Goal: find the pressure at which the mean nearest-neighbour distance of KCl (rock salt) is 3.10 Å, give or take 0.01 Å. The calculations are done with MACE-MPA-0 in MACE 0.3.16. Only a fixed set of settings is available for runs, namely 0, 2, 4 and 8 GPa.

The first run, at 4 GPa, gives 3.02 Å. Running 0 GPa next gives 3.20 Å. The choice of side comes from the fact that pressure usually brings the atoms closer together, and the value before it was too low. The last two runs, joined by a straight line, point to about 2.2 GPa. So we take 2 GPa, the closest available setting, which gives 3.09 Å. This is close enough to the target of 3.10 Å, which ends the search after three runs.